# Hf4N3 (I4/mmm): reaching a set in-plane stress by adjusting biaxial strain in the (001) plane

The aim of this search is the biaxial strain in the (001) plane that brings the in-plane stress of Hf4N3 (I4/mmm) to 2.07 GPa within 0.40 GPa. All runs use SevenNet-l3i5 in SevenNet. Runs are possible only at -1, -0.5, +0.5 and +1 %, so the answer has to come from these settings.

My first calculation was at -0.5 %. The result is -2.10 GPa. The value so far was too low. Since more stretching needs more tensile stress, I moved to +1 %, on the side this points to, and obtained 3.97 GPa. A straight line through the last two runs reaches the target at about +0.53 %. The nearest available setting is +0.5 %, which gives 2.03 GPa. Since this is within the tolerance, no further runs were needed.